The task is to find the share of Ti replaced by Sn at which Ti3GeO8 (R3m) has a density of 2.1 g/cm³, to within 0.1 g/cm³. The calculations use rigid-ion Morse in LAMMPS. Only the following settings are available for runs: 0, 33.3, 66.7 and 100 %.

The first run, at 33.3 %, gives 2.4 g/cm³.

Too high, but a single point says nothing about the slope. We therefore run at 100 %, which gives 2.9 g/cm³.

Since the value moved the wrong way, the next setting is 0 %, on the other side. The result is 2.1 g/cm³.

That is within the tolerance, and the search is complete.